### Matching a target work function among films with (010) faces

Question: which of 12 films with (010) faces reaches a work function of 5.00 eV, within 0.06 eV? Candidates are taken one by one and calculated with LDA in GPAW 26.7.0. The mean nearest-neighbour distance of each candidate is known from earlier calculations:

\begin{tabular}{lrrr}
\hline
candidate & crystal structure & film & mean nearest-neighbour distance (Å) \\
\hline
TiVSi4(010) & Amm2 & 6.9 Å & 2.424 \\
Nb2S5(010) & Pmmn & 22.6 Å & 2.249 \\
NiPtGe2(010) & Pmc2\_1 & 5.9 Å & 2.367 \\
WMoC2S2(010) & Cm & 5.6 Å & 1.891 \\
CuW(010) & Cmme & 8.2 Å & 2.511 \\
Ni2SiGe(010) & P2\_1/m & 6.7 Å & 2.247 \\
TiTaAl4(010) & Amm2 & 3.9 Å & 2.704 \\
ZrTiSi2(010) & P2\_1/m & 7.3 Å & 2.475 \\
LiMg2Sn(010) & Cm & 5.0 Å & 2.910 \\
Si4GeC(010) & Imm2 & 3.6 Å & 2.192 \\
TiTaGe2(010) & Amm2 & 8.9 Å & 2.608 \\
TiSi2(010) & Fddd & 10.2 Å & 2.488 \\
\hline
\end{tabular}

In previous results for films with (010) faces, the work function is mostly smaller when the mean nearest-neighbour distance is larger. That trend guides which candidate to try.

The first candidate is Nb2S5(010), with a work function of 5.63 eV. Too high, so a larger mean nearest-neighbour distance is wanted next. TiSi2(010), with 2.488 Å, gives 4.85 eV. A linear estimate through the last two points gives a mean nearest-neighbour distance of about 2.442 Å. The remaining crystal closest to that is TiVSi4(010), at 2.424 Å. It comes out at 4.72 eV. Against expectation, the result for TiVSi4(010) is further off. So more than the mean nearest-neighbour distance matters, and we keep searching. Since the value lies below the target, we take NiPtGe2(010), whose mean nearest-neighbour distance is smaller at 2.367 Å. Its result is 4.99 eV. So this crystal meets the target 5.00 eV, and no further candidates need to be checked.